**Tuning the minimum direct gap of CaO (rock salt) by biaxial strain in the (110) plane**

For CaO (rock salt), the biaxial strain in the (110) plane is varied until the minimum direct gap is within 0.01 eV of 5.67 eV. The runs use HSE06 in VASP. No runs can be made at settings other than -3.6, -2.4, -1.2 and 0 %.

Starting at 0 %, the result is 5.74 eV.

The first run used the setting at one end of the range. Its value was too high. Only settings on one side are left, so -1.2 % is next. It gives 5.68 eV. This is within the tolerance, and the search ends here.